**Which of the crystals of space group Imma has the wanted mean nearest-neighbour distance**

Calculations with PBE in Quantum ESPRESSO, one candidate at a time, should find which of 12 crystals of space group Imma has a mean nearest-neighbour distance of 1.933 Å within 0.040 Å.

The following table shows the mean atomic mass, known in advance for every candidate.

```
candidate  mean atomic mass (u)
TiSnS4                       49
Li2NiP2O7                    21
Li2PtP2O7                    32
GaInCdO4                     52
TiTaAl4                      56
La2HfTiO7                    56
Ge2SiN4                      33
Li2PdP2O7                    25
TaW                         182
Zn2SnO4                      45
BaSrCl2F2                    56
ScZnGaO4                     35
```

Earlier results for crystals of space group Imma show that those with a higher mean atomic mass mostly have a larger mean nearest-neighbour distance, and this guides the choice of the next candidate. The search starts with TiSnS4, whose mean nearest-neighbour distance comes out as 2.481 Å. Since the value is too high, we choose Li2NiP2O7, with a lower mean atomic mass of 21 u. The calculation gives 1.644 Å. A linear estimate gives a mean atomic mass of about 31 u. Li2PtP2O7 comes nearest among the remaining candidates, with 32 u, and its result is 1.658 Å. Too low, so we pick a crystal with a higher mean atomic mass, namely Zn2SnO4 at 45 u. It yields 2.046 Å. A linear estimate from the last two results points to a mean atomic mass near 41 u. The closest remaining candidate is ScZnGaO4 (35 u), which yields 2.028 Å. Too high, so we pick a crystal with a lower mean atomic mass, namely Ge2SiN4 at 33 u. It yields 1.913 Å. The search ends with Ge2SiN4, whose value of 1.913 Å meets the target. In total it needs six runs.